Using UPET 0.3.1 with PET-MAD-S 1.6, we change the pressure for Sr2ZrHfO6 (P4/mmm) until its mean nearest-neighbour distance lies within 0.0020 Å of 2.2078 Å. The available settings are 0, 2, 4, 6 and 8 GPa, and no others.

The first run, at 0 GPa, gives 2.2317 Å. So far the result is too high, and pressure usually brings the atoms closer together. The search therefore moves to 4 GPa and obtains 2.2146 Å. The linear estimate from the last two runs is about 5.6 GPa, so the next run is at 6 GPa, the closest available setting: 2.2066 Å. That meets the target 2.2078 Å within the tolerance. Search complete after three runs.

For reference, the following table collects the runs described above in the order in which they were made.

```
pressure (GPa)	mean nearest-neighbour distance (Å)
0	2.2317
4	2.2146
6	2.2066
```